At which pressure does the lattice parameter a of PbS (rock salt) reach 5.8214 Å, within 0.0060 Å? We answer this with PET-OMAD-S calculations in UPET. The choice of setting is limited to 0, 1, 2 and 3 GPa.

A first calculation at 1 GPa yields 5.8689 Å. So far the value is too high. We know that pressure usually shortens the lattice parameters. The search therefore moves to 2 GPa and obtains 5.8356 Å. That moved toward the target but fell short. At 3 GPa, further on, the result is 5.8050 Å. The results for 2 GPa and 3 GPa lie on either side of 5.8214 Å. The two settings are neighbours, and both results miss the tolerance. 2 GPa is the closest, with 5.8356 Å. A straight line between the results reaches the target at roughly 2.5 GPa.